# Searching crystals of three elements for a chosen density

This search goes through 13 crystals of three elements to find one with a density of 5.09 g/cm³, within 0.10 g/cm³. The density is calculated with PET-OMat-S+D3(BJ) in UPET, one candidate at a time. We already know the mean atomic mass of all candidates. It is listed below.

```
candidate                  mean atomic mass (u)
ZrSiO4 (Amm2)                                31
MgZnO2 (Cm)                                  30
GaInTe2 (P6_3mc)                            110
CaMg2N2 (P-3m1)                              23
TaAgS3 (Pnma)                                77
SrTiO3 (cubic perovskite)                    37
LaInSe3 (Pnma)                               98
Mo2SeS3 (Pm)                                 61
La2MgO4 (I4/mmm)                             52
Re2MoSe4 (P1)                               112
Al3BN4 (Cm)                                  18
BaSbCl (Cc)                                  98
ScOF (P2_1/c)                                27
```

Since earlier results for crystals of three elements show that a higher mean atomic mass mostly comes with a higher density, the mean atomic mass gives us a hint about where to look.

Starting with Al3BN4, the calculation yields 3.34 g/cm³.

This is too low, so a crystal with a higher mean atomic mass is taken next: La2MgO4, with 52 u. It gives 6.44 g/cm³.

From the last two results, a linear estimate points to a mean atomic mass of roughly 37 u. We try SrTiO3, whose mean atomic mass of 37 u is nearest, and obtain 5.07 g/cm³.

Here we have found the crystal we wanted, after three runs.